## Tuning the mean nearest-neighbour distance of InCuSe2 (I-42d) through the biaxial strain in the (110) plane

Using the unnamed code at the r2SCAN+rVV10 level, I search for the biaxial strain in the (110) plane that brings the mean nearest-neighbour distance of InCuSe2 (I-42d) to 2.479 Å, with a tolerance of 0.001 Å. Only the settings 0, +0.8, +1.6 and +2.4 % could be computed, so the answer has to be chosen from among them.

A first calculation at 0 % results in 2.458 Å.

At this point my result was too low. It is known that stretching a crystal usually moves its atoms apart, so the next setting I chose was +0.8 %, and it yielded 2.465 Å.

The last two runs, joined by a straight line, put the target at roughly +2.40 %. At +2.4 %, the nearest available setting, I find 2.479 Å.

This matches the target of 2.479 Å within the tolerance, so I stopped the search after three runs.